# Finding a crystal with a set effective electron mass among crystals of two elements

This brief looks among 10 crystals of two elements for one with an effective electron mass of 0.34 mₑ, with a tolerance of 0.03 mₑ. Runs use TPSS in VASP, one candidate at a time.

I start from the band gaps of the candidates, which earlier calculations provide:

```
candidate,band gap (eV)
AlAs (wurtzite),1.85
BAs (zinc blende),1.19
CdS (zinc blende),1.24
HfS2 (Pca2_1),1.22
InP (zinc blende),0.59
AlN (zinc blende),3.29
SiC (R3m),1.92
SiO2 (P6_222),5.94
HfO2 (Pbca),4.43
Sn3N4 (I-43d),0.32
```

Earlier results for crystals of two elements show that those with a larger band gap mostly have a larger effective electron mass. I use this to guide the choice. The search begins with HfO2, with an effective electron mass of 0.92 mₑ. Too high. I pick BAs, with a smaller band gap of 1.19 eV, and get 0.29 mₑ. From a straight line through the two latest results, the target lies near a band gap of 1.45 eV. CdS, with 1.24 eV, is closest and gives 0.13 mₑ. The result of CdS moved away from the target, against the rule of thumb, so the band gap is not all that counts. Since the value falls short, I move to a larger band gap and choose SiC (1.92 eV). The result is 0.34 mₑ. This is the crystal I was looking for, so the search ends here.